**Adjusting biaxial strain in the (0001) plane to reach a set in-plane stress for Al2BiP (R-3m)**

Calculations with PBEsol in the unnamed plane-wave code are used to find the biaxial strain in the (0001) plane at which the in-plane stress of Al2BiP (R-3m) equals 2.8 GPa to within 0.3 GPa. No settings other than -2.4, -1.2, +1.2 and +2.4 % can be run.

A first run at +1.2 % gives a value of 1.5 GPa. Status: the value is too low. It is known that more stretching needs more tensile stress. Setting +2.4 % lies on the side this indicates, and its result is 2.8 GPa. This agrees with the target within tolerance, which ends the search.